The task: among 15 crystals that contain gallium, find one whose band gap is 1.3 eV, within 0.1 eV. We run r2SCAN in GPAW for one crystal at a time. The structures used here come from an earlier relaxation with PBEsol.

Each candidate comes with a known mean atomic mass, listed here:

| candidate | mean atomic mass (u) |
|---|---|
| GaIn2BN4 (Pm) | 46 |
| AlGa2P3 (I-4m2) | 43 |
| Ga6As5N (P31m) | 67 |
| Ga4AsN3 (P-43m) | 49 |
| Ga6PN5 (Cm) | 43 |
| GaAlN2 (P4/mmm) | 31 |
| Li2Ga2S3O (Pc) | 33 |
| MnGaNi2 (Heusler) | 61 |
| AlGaAg2O4 (P-3m1) | 47 |
| ScGa2InN4 (P2/m) | 44 |
| GaSb (Immm) | 96 |
| Al2Ga2InAs3P2 (Pm) | 59 |
| GaInP2 (Cm) | 62 |
| Ga2SbCl (R-3m) | 74 |
| NbGa3 (I4/mmm) | 76 |

To choose, we use what earlier results show for crystals that contain gallium. Those with a higher mean atomic mass mostly have a smaller band gap.

1. First up is Li2Ga2S3O, with a band gap of 3.5 eV.
2. The result is too high. We move to a higher mean atomic mass and take Ga2SbCl (74 u). It gives 0.0 eV.
3. Using a straight line through the last two results, we aim for a mean atomic mass near 59 u. The best match left is Al2Ga2InAs3P2, at 59 u. It gives 1.3 eV.

This is the crystal we were looking for.